# Solving for pressure: the Grüneisen parameter of NiSi2 (fluorite)

At which pressure does the Grüneisen parameter of NiSi2 (fluorite) reach 1.65, within 0.01? PBEsol calculations in Quantum ESPRESSO answer this. Runs are possible at 0, 4, 8, 12 and 16 GPa, and at no other setting.

The first run, at 4 GPa, gives 1.60. The result lies below the target. To find the direction, we run at 8 GPa, which yields 1.56. A straight line through the last two runs reaches the target at about -1.0 GPa. The nearest available setting, 0 GPa, gives 1.65. We accept this result, since it falls within the tolerance around the target 1.65. The search ends after three runs.